This section finds the share of Se replaced by Te that gives ZnCd3Se4 (P-43m) a lattice parameter a of 5.993 Å, within 0.020 Å. All runs used PBEsol as implemented in SIESTA. Only 0, 25, 50, 75 and 100 % are available as settings for the runs.

We started at 100 %. This gives 6.410 Å. Since the first run used an extreme setting and came out too high, the search could only continue in one direction. 75 % was next and gave 6.307 Å. The value moved toward the target but did not reach it. The next run, at 50 %, gives 6.205 Å.

The target was not yet reached, so we went on to 25 %. It gives 6.101 Å. We went further in the same direction, to 0 %. This gives 5.996 Å. The target was 5.993 Å, and this result is within the tolerance. The search ended after five runs.